## Determination of the biaxial strain in the (001) plane at which HfGeO4 (Cmmm) attains a given band gap

The question to be answered is at which biaxial strain in the (001) plane the band gap of HfGeO4 (Cmmm) reaches 1.82 eV, within 0.01 eV. It is answered by calculations with rMS-RPBEl in VASP 6.6.1. Only a limited set of settings is available for the calculations, namely 0, +1, +2 and +3 %.

The first run, at +3 %, gives 1.76 eV. At the first setting, which lies at one end of those available, the value is too low. It follows that the next candidate is +2 %. This run gives 1.78 eV. A straight line through the last two runs reaches the target at about 0.0 %. The nearest available setting is 0 %, which gives 1.85 eV. From a linear estimate based on the last two results, the target should be reached near +0.9 %. The run is therefore made at +1 %, the closest setting available, and 1.82 eV is obtained. This is within the tolerance, and the search is ended.